The aim of this search is to find which of 10 crystals that contain tantalum has a formation energy of −0.690 eV/atom, within 0.060 eV/atom. The formation energy is calculated with PBEsol in VASP 6.6.1 for one candidate at a time. For all candidates the mean atomic mass is available in advance, as shown below.

| candidate | structure | mean atomic mass (u) |
|---|---|---|
| Ta4AlInC2 | P-6m2 | 111.2 |
| TaVWP3 | Cm | 84.8 |
| TaInSn2O6 | Fm-3m | 62.9 |
| TaNbSe5 | Cm | 95.5 |
| TaCl4 | P4/mcc | 64.5 |
| TaNbAs2 | Pm | 105.9 |
| Ta8CN7 | Pm | 97.4 |
| Zr2TaNbC2N2 | Pc | 63.5 |
| Ta3V3B8 | Cm | 55.9 |
| Ba3Sr2Ta2Nb2O15 | P3m1 | 57.3 |

The choice was guided by a trend seen in earlier results for crystals that contain tantalum, namely that a higher mean atomic mass mostly comes with a higher formation energy.

1. The search begins with TaInSn2O6, for which the calculation gives −1.792 eV/atom.
2. The value falls short of the target, and the search therefore moves to a higher mean atomic mass. For TaVWP3, with a mean atomic mass of 84.8 u, the result is −0.805 eV/atom.
3. As this is below the target, the next candidate is TaNbSe5, whose mean atomic mass of 95.5 u is higher. Its calculation yields −0.369 eV/atom.

After three runs, the search stops here. The mean atomic mass of the wanted crystal should lie between 84.8 u and 95.5 u, as follows from the results gathered so far and from the rule used to guide the search. No untried candidate has a mean atomic mass in this range, and the nearest value found was −0.805 eV/atom for TaVWP3.